At which pressure does the change in volume per atom of LaLuAl2O6 (P-3m1) reach -7.64 %, within 0.30 %? We answer this with PET-OMat-S calculations in UPET. Calculations can be done at 5, 10, 15 and 20 GPa only.

A first calculation at 20 GPa yields -9.63 %.

The first run was at an end of the available range, and the result came out too low. This leaves settings on one side only. The next choice is 10 GPa, which gives -5.44 %.

Drawing a straight line through the last two results gives about 15.3 GPa. At 15 GPa, the nearest setting, the result is -7.66 %.

This value is within the tolerance of the target. The search took three runs in total.